The search concerns 11 crystals that contain selenium. The aim is to find one with a formation energy of -0.08 eV/atom ± 0.02 eV/atom, calculating the candidates one at a time with PBEsol in VASP 6.6.1.

The candidates and their known mean atomic masses are listed here.

```
candidate,structure,mean atomic mass (u)
LiVSe2,R-3m,54.0
Cd2Hg6Se3S5,P3m1,114.1
MnCdSe2,R3m,81.3
Zn5HgSe6,Pm,83.4
NaLaW2Se8,I-4,96.8
RbK3Se2,P6/mmm,60.1
Sn3TeSe2,P-3m1,106.9
Sc2Sb2Te4SeS,Imm2,95.5
MgMnTeSe,Cm,71.5
ZrZnCu2Se4,Ama2,74.9
Hg2SeS,R-3m,128.1
```

The choice is guided by earlier results for crystals that contain selenium. In these, a higher mean atomic mass mostly accompanies a higher formation energy.

The first candidate is Sc2Sb2Te4SeS. Its formation energy comes out as -0.46 eV/atom. Since the value is too low, the search moves to a higher mean atomic mass. Hg2SeS, with 128.1 u, gives -0.07 eV/atom. This is the crystal sought. The search ends after two runs.